This exercise looks for a volume per atom of 31.07 Å³, within 0.80 Å³, among 13 crystals of space group Cm. Candidates are run one after the other with MACE-MPA-0 in MACE.

The mean atomic mass needs no new calculation. Its values for all candidates are:

```
candidate	mean atomic mass (u)
Y2TaPO8	43
MgZn5Te6	93
Ta3NbSe10	102
TaNb5N10	49
YSc3Ga2N6	37
Zn4B3SbO10	32
Si3Sn2C	56
Cd3SeS2	80
Zr4Si5Ge3	60
Nb3AsP2	69
CdPb3Te2Se2	143
ZrTiN2O	37
AlGa2Sb3	89
```

The search is guided by earlier results for crystals of space group Cm: where the mean atomic mass is higher, the volume per atom is mostly larger too.

The first candidate is Si3Sn2C. Its volume per atom comes out as 19.45 Å³. We need a higher value and therefore a higher mean atomic mass. The next candidate, Ta3NbSe10 (102 u), yields 28.25 Å³. The result falls short of the target. We pick a crystal with a higher mean atomic mass, CdPb3Te2Se2 at 143 u, and obtain 31.09 Å³. The search ends with this crystal, which meets the target after three runs.